Search over strain along [001] under uniaxial stress for the density of BaTi2PbO6 (Amm2)

Target: a density of 6.77 g/cm³ for BaTi2PbO6 (Amm2), within 0.01 g/cm³. Setting varied: strain along [001] under uniaxial stress. Method: MACE-MPA-0 in MACE. Values are available at -1.6, -0.8, 0, +0.8 and +1.6 %. Other settings have no entries.

We start at 0 %. This gives 6.69 g/cm³. So far the result is too low. We know that stretching a crystal usually lowers its density. This points to -1.6 %, which gives 6.77 g/cm³. That is within the tolerance. In total the search took two runs.